Search over strain along [0001] under uniaxial stress for the target volume per atom of AlIn3O6 (R3)

For AlIn3O6 (R3), we vary the strain along [0001] under uniaxial stress and calculate the volume per atom with PBE in VASP until it meets 11.970 Å³, within 0.008 Å³. Only the settings -2.4, -1.6, -0.8 and 0 % are available for runs.

The search begins at −2.4 %, with a result of 11.811 Å³. The current result is too low, and stretching a crystal usually gives it more volume. The next run therefore uses −0.8 % and yields 11.916 Å³.

A straight line through the two latest results meets the target near +0.02 %, so the next run uses 0 % and returns 11.969 Å³. That is within the tolerance, which ends the search after three runs.